### Matching a target electron affinity among films with (10-10) faces

The question is which of the 15 films with (10-10) faces reaches an electron affinity of 1.71 eV within 0.10 eV. Each candidate gets its own calculation with PBE in Quantum ESPRESSO.

The table below gives the band gap of each candidate, taken from earlier calculations.

<table>
<tr><th>candidate</th><th>crystal structure</th><th>film</th><th>band gap (eV)</th></tr>
<tr><td>SiGe(10-10)</td><td>wurtzite</td><td>3.4 Å, H-capped</td><td>1.61</td></tr>
<tr><td>GaInS3(10-10)</td><td>R32</td><td>3.7 Å</td><td>1.77</td></tr>
<tr><td>HgS(10-10)</td><td>wurtzite</td><td>7.4 Å</td><td>0.66</td></tr>
<tr><td>Y2Sc4Al3N9(10-10)</td><td>–</td><td>8 Å, Y at the surface</td><td>0.43</td></tr>
<tr><td>LuF3(10-10)</td><td>P-3m1</td><td>10.1 Å</td><td>6.82</td></tr>
<tr><td>NaS(10-10)</td><td>P-62m</td><td>4.4 Å</td><td>1.11</td></tr>
<tr><td>Sc2AlN3(10-10)</td><td>P-3m1</td><td>13.4 Å</td><td>0.88</td></tr>
<tr><td>CsTlI2(10-10)</td><td>P-3m1</td><td>13.5 Å</td><td>2.91</td></tr>
<tr><td>Zn4S3O(10-10)</td><td>–</td><td>13 Å, O at the surface</td><td>1.61</td></tr>
<tr><td>LiCl(10-10)</td><td>–</td><td>14 Å, Cl at the surface</td><td>5.78</td></tr>
<tr><td>Pb3Te2S(10-10)</td><td>P-3m1</td><td>7.8 Å</td><td>0.55</td></tr>
<tr><td>InSb(10-10)</td><td>wurtzite</td><td>4.1 Å</td><td>1.09</td></tr>
<tr><td>MgO(10-10)</td><td>P6_3/mmc</td><td>9.1 Å</td><td>3.05</td></tr>
<tr><td>CsCdBr3(10-10)</td><td>P6_3/mmc</td><td>6.8 Å</td><td>3.19</td></tr>
<tr><td>GeC(10-10)</td><td>wurtzite</td><td>14.1 Å, H-capped</td><td>2.54</td></tr>
</table>

For films with (10-10) faces, earlier results link band gap and electron affinity. A larger band gap usually comes with a smaller electron affinity. The next candidate is chosen on this basis.

NaS(10-10) goes first and gives 2.40 eV.

Since this exceeds the target, the search moves to a larger band gap. GeC(10-10) has 2.54 eV and gives 1.83 eV.

A straight line through the last two results reaches the target at a band gap near 2.84 eV. The closest candidate still left is CsTlI2(10-10) (2.91 eV), which gives 2.63 eV.

This is a step away from the target, contrary to the rule of thumb. The band gap of CsTlI2(10-10) did not predict it well. The search continues. Since the result is too high, we move to CsCdBr3(10-10), whose band gap of 3.19 eV is larger. Its result is 2.62 eV.

The result lies above the target. Next is LiCl(10-10), with a larger band gap of 5.78 eV. It gives 1.71 eV.

Its value meets the target of 1.71 eV. This is the crystal that was looked for.